The question addressed here is at which biaxial strain in the (100) plane the mean nearest-neighbour distance of ZrSnPb2O6 (Amm2) reaches 2.1186 Å, within 0.0005 Å, and it is answered by MACE-MPA-0 calculations in MACE. Calculations are available only at -3, -2, -1 and 0 %, so the answer can be given only in terms of these settings.

The first run, at −3 %, gives 2.1104 Å. The value obtained so far is too low, and since stretching a crystal usually moves its atoms apart, the next run was placed at −1 %, which gave 2.1187 Å. This lies within the tolerance of the target, and the search therefore ends here.